At which pressure does the volume per atom of Co6WMo (P-6m2) reach 10.7 Å³, to within 0.1 Å³? Calculations with PET-OMat-S in UPET 0.3.1 can answer that. The search is confined to 0, 5, 10, 15 and 20 GPa, as these are the only settings at which runs can be made.

The search opens at 15 GPa, with a result of 10.9 Å³. It is well established that pressure lowers the volume per atom. Given that the current value is too high, 20 GPa is the natural next choice, and it yields 10.7 Å³. That is within the tolerance, so the search ends after two runs.